Selecting from films with (110) faces a crystal of given ionisation energy

There are 9 films with (110) faces to choose from, and the aim is an ionisation energy of 5.8 eV, within 0.1 eV. Each candidate's ionisation energy is computed separately at the PBEsol level in GPAW 26.7.0. The calculations start from structures that had been relaxed with r2SCAN. For each candidate the band gap has been computed before, and the results are set out here.

<table>
<tr><th>candidate</th><th>crystal structure</th><th>film</th><th>band gap (eV)</th></tr>
<tr><td>LiCl(110)</td><td>rock salt</td><td>14.3 Å</td><td>5.215</td></tr>
<tr><td>ZnTe(110)</td><td>zinc blende</td><td>17.5 Å</td><td>1.528</td></tr>
<tr><td>Na2Se(110)</td><td>antifluorite</td><td>14.5 Å</td><td>1.974</td></tr>
<tr><td>Ba2YNbO6(110)</td><td>Fm-3m</td><td>12.0 Å</td><td>2.555</td></tr>
<tr><td>MgTe(110)</td><td>rock salt</td><td>12.5 Å</td><td>0.507</td></tr>
<tr><td>Rb2SiF6(110)</td><td>Fm-3m</td><td>12.2 Å</td><td>6.660</td></tr>
<tr><td>SrMgSe2(110)</td><td>P4/mmm</td><td>5.9 Å</td><td>1.403</td></tr>
<tr><td>LiInO2(110)</td><td>I4_1/amd</td><td>9.2 Å</td><td>1.581</td></tr>
<tr><td>NaI(110)</td><td>rock salt</td><td>11.3 Å</td><td>3.086</td></tr>
</table>

The choice is guided by earlier results for films with (110) faces, in which the ionisation energy is mostly higher where the band gap is larger.

1. For SrMgSe2(110), the first crystal calculated, the ionisation energy is 4.9 eV.
2. The next candidate, NaI(110), has a larger band gap, namely 3.086 eV, since the last result was too low. Its value is 5.6 eV.
3. This is too low, so a crystal with a larger band gap is taken next: LiCl(110), whose band gap is 5.215 eV. It gives 6.4 eV.

The results so far, read alongside the rule that has steered the search, suggest that the desired crystal should have a band gap between 3.086 eV and 5.215 eV. No untried candidate lies in this interval, so the search ends here after three runs, the closest result having been 5.6 eV, for NaI(110).